## Which of the films that contain gallium has the wanted ionisation energy

Search over 9 films that contain gallium for an ionisation energy of 5.9 eV, within 0.1 eV. Method: r2SCAN. Program: VASP. One candidate per run. Band gap for each candidate, from earlier calculations:

<table>
<tr><th>candidate</th><th>crystal structure</th><th>film</th><th>band gap (eV)</th></tr>
<tr><td>GaAs(110)</td><td>zinc blende</td><td>22.0 Å</td><td>1.2</td></tr>
<tr><td>GaAgSe2(110)</td><td>I-42d</td><td>6.3 Å</td><td>1.9</td></tr>
<tr><td>Ga4SbAsP2(11-20)</td><td>R3m</td><td>10.2 Å</td><td>0.9</td></tr>
<tr><td>Ga2In3P5(100)</td><td>C2</td><td>18.0 Å</td><td>1.4</td></tr>
<tr><td>GaTlTe2(100)</td><td>I4/mcm</td><td>4.2 Å</td><td>1.1</td></tr>
<tr><td>GaP(110)</td><td>zinc blende</td><td>5.8 Å</td><td>0.7</td></tr>
<tr><td>GaSiO3(10-11)</td><td>P-31m</td><td>10.1 Å</td><td>3.8</td></tr>
<tr><td>GaIn4Sb5(100)</td><td>I-4m2</td><td>7.0 Å</td><td>0.3</td></tr>
<tr><td>Ga2InSb3(010)</td><td>Imm2</td><td>20.2 Å</td><td>0.7</td></tr>
</table>

Earlier results for films that contain gallium show that a larger band gap mostly goes with a higher ionisation energy. This guides the choice.

1. Run 1 is Ga2InSb3(010). Its ionisation energy comes out as 4.7 eV.
2. Too low, so the search moves to a larger band gap. GaAgSe2(110) has 1.9 eV and gives 5.9 eV.

Result: GaAgSe2(110), with 5.9 eV. This meets the target.